This section records a search for the strain along [100] under uniaxial stress at which the density of NaLaScNbO6 (C2/m) equals 5.219 g/cm³ to within 0.005 g/cm³. All runs used PET-OMAD-S+D3(BJ) in UPET. Calculations are possible at 0, +1, +2 and +3 % only, and at no other setting.

The first run, at +1 %, gives 5.251 g/cm³.

The current value is too high. From physics, stretching a crystal usually lowers its density. The next setting is therefore +2 %, and there the value is 5.220 g/cm³.

I accepted this value, since it lies within the tolerance, and made no further runs.